The task is to find the biaxial strain in the (001) plane that brings the in-plane stress of GaInP2 (P-4m2) to 2.33 GPa, within 0.30 GPa, with PBEsol calculations in VASP. No settings other than -2.4, -1.2, +1.2 and +2.4 % were accessible to the calculations.

Starting at +1.2 %, the result is 1.26 GPa.

It is known that more stretching needs more tensile stress. As the current value is too low, the next run uses +2.4 % and gives 2.42 GPa.

This falls within the tolerance, which concludes the search.

By interpolation between the runs, the setting for exactly 2.33 GPa is about +2.31 %.